Calculations with PBEsol in VASP 6.6.1 locate the biaxial strain in the (0001) plane at which the strain normal to the plane of CoNiPt2 (P3m1) comes to 2.38 %, accepting a deviation of 0.30 %. We compute this quantity only at -3, -1.5, +1.5 and +3 %.

The search begins at +3 %, which yields −2.69 %. So far the value is too low. The known trend that a crystal that is stretched in a plane usually gets thinner across it points toward −1.5 %, and the run there produces 1.29 %.

Drawing a straight line through the two latest results places the target at about −2.7 %. At the nearest setting, −3 %, we find 2.51 %. The result meets the tolerance, and no further runs are needed.

The table below lists all runs described above in the order in which we performed them.

```
strain (%)  normal strain (%)
3                       −2.69
−1.5                     1.29
−3                       2.51
```